For Pb2SO5 (C2/m), I searched for the share of Pb replaced by Ba that gives a mean nearest-neighbour distance of 1.8189 Å within 0.0010 Å, using SevenNet-l3i5 in SevenNet. The setting can only take the values 0, 25, 50, 75 and 100 %.

A first run at 0 % yields 1.8079 Å. Result of the first run is too low, and it was taken at the outermost setting. The search therefore continues on the only side left, with 50 %, giving 1.8165 Å. From a linear estimate the target lies at about 64 %, so next is 75 %, the closest available. It gives 1.8220 Å. The search ends without a setting inside the tolerance. 1.8189 Å lies between the results of the neighbouring settings 50 % and 75 %. Of the two, 50 % is closer, with 1.8165 Å. Drawing a straight line between both results gives about 61 % at the target.